## Matching a target mean nearest-neighbour distance within crystals of four elements

The target is a mean nearest-neighbour distance of 1.96 Å, within 0.04 Å, among 11 crystals of four elements. We evaluate the candidates singly with PBE+D3(BJ) in VASP. For every candidate, we know the mean atomic mass in advance, as the table shows.

```
candidate          mean atomic mass (u)
AlPTe2S2 (C2)                     62.88
K2ZnSiH8 (P3m1)                   14.98
BiSbTe2Se (P2/m)                 132.98
WSnSe2N2 (P4mm)                   81.42
AlGa3In2N6 (P31m)                 45.82
KGaSeS (P3m1)                     54.96
TaNb2VO10 (Pm)                    41.26
PtSn2Se4S2 (Cm)                   90.28
Pt3SnSe6S2 (P2/m)                103.49
NbMoSe3S (P3m1)                   76.30
AgSbPCl (Amm2)                    74.01
```

Among crystals of four elements, a higher mean atomic mass mostly goes with a larger mean nearest-neighbour distance, according to earlier results. The search uses this to pick the next candidate.

The search starts with AgSbPCl and yields 2.62 Å.

Too high. The next candidate, K2ZnSiH8, has a lower mean atomic mass (14.98 u) and yields 1.74 Å.

A linear estimate from the last two results suggests a mean atomic mass of about 29.74 u. Among those left, TaNb2VO10 is nearest, at 41.26 u. Its result is 1.82 Å.

Too low. The next candidate, KGaSeS, has a higher mean atomic mass (54.96 u) and yields 2.72 Å.

From a linear estimate, the target lies at a mean atomic mass of about 43.39 u. Among the candidates left, AlGa3In2N6 is closest with 45.82 u, giving 1.96 Å.

With this result the search finds its crystal and stops after five runs.